## Determination of the biaxial strain in its plane at which W2MoSe2S4 (single layer) attains a given minimum direct gap

Calculations with HSE06@PBE in GPAW are used to determine the biaxial strain in its plane at which the minimum direct gap of W2MoSe2S4 (single layer) equals 2.17 eV, within 0.03 eV. All structures used here had been relaxed beforehand, with PBEsol. Only a limited set of settings is available for the calculations, namely 0, +1, +2 and +4 %.

At +4 %, the calculation yields 1.86 eV. The value from the first run, made at a limiting setting, is too low. The search is thus confined to one side, and +1 % is tried next, giving 2.23 eV. The results at +1 % and +4 % bracket the target. A run is therefore made at +2 %, between the two, and 2.09 eV is found. The target of 2.17 eV cannot be met with the available settings. It falls between the results for the adjacent settings +1 % and +2 %, neither of which is close enough. The setting +1 % is the nearest, with 2.23 eV. By straight-line interpolation, the target would be reached at about +1.4 %.